For NbN (WC type), we want the pressure that gives a basal-plane product of resistivity and mean free path of 49.4 ×10⁻¹⁶ Ω m² within 0.2 ×10⁻¹⁶ Ω m². Calculations with PBEsol in Quantum ESPRESSO 7.5 settle this. The set of possible settings is limited to 0, 3, 6, 9 and 12 GPa.

The first run, at 0 GPa, gives 50.6 ×10⁻¹⁶ Ω m².

Starting from an extreme setting gave a value that is too high. That leaves settings on one side only, and the next run, with 3 GPa, gives 49.3 ×10⁻¹⁶ Ω m².

This meets the target of 49.4 ×10⁻¹⁶ Ω m² within the tolerance, so no further runs are needed. In total the search took two runs.